## Finding a desired band gap among crystals that contain potassium

The goal is a band gap of 3.0 eV, within 0.1 eV. We test 13 crystals that contain potassium one by one, using LDA in VASP. Before these calculations, all structures had been relaxed with r2SCAN. The known mean atomic masses of the candidates are as follows.

\begin{tabular}{lr}
\hline
candidate & mean atomic mass (u) \\
\hline
K4ZnAsP (R3m) & 46.8 \\
K3NaTe2O6 (P-3) & 41.0 \\
KCu4S3 (P4/mmm) & 48.7 \\
KInBr2 (P-3m1) & 78.4 \\
K2TiF6 (P-3m1) & 26.7 \\
KLaZr2O6 (Amm2) & 45.6 \\
KZr2AlO6 (Amm2) & 34.5 \\
K2BiSbO4 (C2) & 59.1 \\
K2TaCl6 (Fm-3m) & 52.4 \\
KLiBi2O6 (R3m) & 56.0 \\
KCdF3 (cubic perovskite) & 41.7 \\
K2TaNbO6 (Fm-3m) & 44.8 \\
KLiSn4Br10 (I422) & 82.5 \\
\hline
\end{tabular}

For crystals that contain potassium, mean atomic mass and band gap mostly move in opposite directions in earlier results. A higher mean atomic mass therefore suggests a smaller band gap. We start with KCdF3. It gives 2.8 eV. Since the value is too low, we try KZr2AlO6. Its mean atomic mass of 34.5 u is lower. The result is 3.0 eV. It meets the target within the tolerance. The search ends after two runs.